Finding the pressure that gives InBN2 (P-4m2) the wanted mean nearest-neighbour distance

I need the pressure at which InBN2 (P-4m2) has a mean nearest-neighbour distance of 1.7828 Å, with a tolerance of 0.0008 Å. To find it I ran r2SCAN calculations in VASP at several settings. I can run the calculation at 0, 1.5, 3 and 4.5 GPa and at no other setting.

The first run, at 4.5 GPa, gives 1.7723 Å. Status: the value is too low. From physics, pressure usually brings the atoms closer together. I therefore ran 1.5 GPa next, which returned 1.7803 Å.

From the last two runs, a linear estimate points to about 0.6 GPa, so I chose 0 GPa as the nearest available setting. It gives 1.7844 Å. I found no setting that works. 0 GPa and 1.5 GPa are adjacent settings whose results bracket 1.7828 Å, yet both miss it by more than the tolerance. The nearer one is 0 GPa, at 1.7844 Å. Linear interpolation puts the target at roughly 0.6 GPa.